## Picking a crystal from crystals that contain lanthanum by its formation energy

Which of 11 crystals that contain lanthanum has a formation energy of -0.6978 eV/atom, within 0.1000 eV/atom? We calculate the formation energy one candidate at a time with r2SCAN in VASP 6.6.1.

From earlier calculations, the volume per atom of each candidate is already known:

| candidate | volume per atom (Å³) |
|---|---|
| LaNiPd4 (Cmmm) | 17.6 |
| LaY2Al3O9 (Cm) | 12.2 |
| CsLaSi2O6 (P4/mmm) | 10.8 |
| LaInO (P4/nmm) | 23.9 |
| LaBiTe2F2 (P3m1) | 27.5 |
| La2Y2Al2O9 (P3m1) | 13.0 |
| LaScO3 (C2/m) | 16.3 |
| La2YTaO7 (Cmmm) | 14.7 |
| LaLu5Al2O12 (Cm) | 12.9 |
| LaAu2 (P6/mmm) | 24.3 |
| La2In8Rh (P4/mmm) | 25.3 |

The choice is guided by earlier results for crystals that contain lanthanum, where a larger volume per atom mostly went along with a higher formation energy. For La2Y2Al2O9, the first crystal calculated, the formation energy is -3.2532 eV/atom. The result is below the target, which points to a crystal with a larger volume per atom. For LaAu2, with a volume per atom of 24.3 Å³, the value obtained is -0.9036 eV/atom. A straight line through the last two results puts the target at a volume per atom of about 25.3 Å³. Of the remaining candidates, La2In8Rh comes closest, with 25.3 Å³, and gives -0.5851 eV/atom. The search comes up empty this time. Every result so far, together with the rule we followed, points to a volume per atom between 24.3 Å³ and 25.3 Å³ for the wanted crystal. Yet no untried candidate has a value in that window. La2In8Rh came closest, with -0.5851 eV/atom.